## Adjusting the share of Cu replaced by Ag to reach a wanted volume per atom in AlNiCu3 (Cm)

Exercise: find the share of Cu replaced by Ag for which the volume per atom of AlNiCu3 (Cm) equals 14.72 Å³ to within 0.20 Å³. We use PBEsol, as implemented in VASP. Runs are possible only at the settings 0, 33.3, 50, 83.3 and 100 %.

We begin at 50 %. The result is 13.51 Å³.
This is too low. One run alone does not tell us which way to go, so we try 100 %. It gives 15.15 Å³.
From the last two points, a straight line predicts the target at roughly 87 %. We choose 83.3 %, which is closest. The result is 14.72 Å³.
The tolerance is met. The search took three runs.

Here are all the runs in a single table. The rows follow the sequence of the work.

| share replaced (%) | volume per atom (Å³) |
|---|---|
| 50 | 13.51 |
| 100 | 15.15 |
| 83.3 | 14.72 |